### Locating the biaxial strain in the (001) plane at which Nb (bcc) attains a given volume per atom

Using LAMMPS with EAM, we determine the biaxial strain in the (001) plane at which the volume per atom of Nb (bcc) comes to 18.238 Å³, allowing a tolerance of 0.020 Å³. Runs are limited to 0, +0.8, +1.6 and +2.4 %, and no intermediate settings are available.

The first run, at 0 %, gives 18.098 Å³. Physically, stretching a crystal usually gives it more volume. As the value so far is too low, the next run was made with +0.8 %, which yields 18.237 Å³. This agrees with the target of 18.238 Å³ within the tolerance, and the search ends after two runs.